### Screening crystals of space group Immm by formation energy

Among 8 crystals of space group Immm, we look for a formation energy of -0.4998 eV/atom, within 0.0200 eV/atom. Calculations with PBEsol in the unnamed plane-wave code test the candidates one after another.

Below is the mean nearest-neighbour distance of each candidate, taken from earlier calculations.

```
candidate	mean nearest-neighbour distance (Å)
Pd2Mo	2.706
Ti3VS8	2.314
TiPd2	2.668
TiV3S8	2.275
Li9SbAs2	2.654
Li9Sb2As	2.678
NbPd2	2.777
TaPd2	2.762
```

Earlier results for crystals of space group Immm show a trend. Those with a larger mean nearest-neighbour distance mostly have a higher formation energy. This guides the choice.

1. Candidate one is TiV3S8. Its calculated formation energy is -0.9389 eV/atom.
2. That is too low. So a crystal with a larger mean nearest-neighbour distance comes next: TiPd2, whose mean nearest-neighbour distance is 2.668 Å. It gives -0.6491 eV/atom.
3. The value is below the target. Next is TaPd2, with a larger mean nearest-neighbour distance of 2.762 Å. It gives -0.4895 eV/atom.

The result matches -0.4998 eV/atom within the tolerance. The search among the crystals stops here.